For Ga2In2Se3S (R3m), the biaxial strain in the (0001) plane that gives a density of 5.05 g/cm³, within 0.01 g/cm³, is sought here with PBE+D3(BJ) in VASP. The accessible settings are limited to -1.6, -0.8, 0, +0.8 and +1.6 %, and no intermediate values can be run.

The search starts at 0 %, which gives 5.10 g/cm³. It is known that stretching a crystal usually lowers its density. With the current value too high, the search moves to +1.6 %, and the run returns 5.01 g/cm³. The last two runs, joined by a straight line, put the target near +0.89 %. +0.8 % is the closest available setting and gives 5.05 g/cm³. This is within the tolerance of the target, and the search ends.